I am searching 14 crystals of space group I4_1/amd for a minimum direct gap of 3.05 eV, within 0.20 eV, calculating one candidate at a time with SCAN in VASP 6.6.1.

I collected the volume per atom of the candidates from earlier calculations:

```
candidate  volume per atom (Å³)
Si2Ge                    20.715
ZrO2                     14.328
SiO2                      8.524
LiScO2                   10.087
LiInO2                   10.828
AgReS4                   25.533
TlReS4                   29.777
SnO2                     13.595
Si2Sn                    24.400
HfO2                     13.668
LiTlO2                   11.840
NaReS4                   27.644
LiGaO2                    8.623
GeO2                     10.363
```

For crystals of space group I4_1/amd, earlier results suggest that when the volume per atom is larger, the minimum direct gap is mostly smaller. That guides my next pick.

The first candidate is LiTlO2, and its minimum direct gap comes out as 1.66 eV. To bring the value up I chose SiO2, whose volume per atom of 8.524 Å³ is smaller. Its result is 7.91 eV. The last two results point, along a straight line, to a volume per atom near 11.103 Å³. I ran LiInO2, whose volume per atom is 10.828 Å³, and got 3.17 eV. The result for LiInO2, 3.17 eV, is close enough to 3.05 eV. That took three runs.